We seek, among 13 crystals that contain strontium, a crystal whose Debye temperature equals 176 K to within 20 K, calculating the Debye temperature of each candidate in turn with UPET using PET-OMat-S. For each of the candidates, the volume per atom has already been calculated in earlier work, and these values are collected in the table below.

| candidate | volume per atom (Å³) |
|---|---|
| Ba2SrCaLi4Bi4 (C2/m) | 30.806 |
| SrZnGaPt (R3m) | 23.213 |
| SrLuFe2O5 (P4/mmm) | 12.588 |
| SrAg2S2 (I4_1/amd) | 24.495 |
| SrCaTi2O6 (Fm-3m) | 12.012 |
| Sr4H4Br3Cl (I4mm) | 21.848 |
| SrMoGeO6 (P312) | 13.838 |
| Sr2SbCl (P3m1) | 40.623 |
| SrTe (rock salt) | 38.036 |
| SrY2CoO5 (Immm) | 13.594 |
| SrMgO2 (Pnma) | 13.643 |
| SrNiSi2O6 (C2/c) | 11.839 |
| BaSrSi (half-Heusler) | 40.142 |

Earlier results for crystals that contain strontium show that those with a larger volume per atom mostly have a lower Debye temperature, and this trend guided the choice of candidates.

Beginning with Ba2SrCaLi4Bi4, one obtains a Debye temperature of 203 K. Too high a result leads next to SrTe, whose volume per atom of 38.036 Å³ is larger, and the calculation gives 204 K. Contrary to the guiding rule, the result for SrTe lies further from the target, so factors other than the volume per atom also play a part. As the result exceeds the target, the search turns to a crystal with a larger volume per atom, namely BaSrSi (40.142 Å³), and obtains 182 K. This value matches the target of 176 K within the tolerance, so this crystal is the one sought.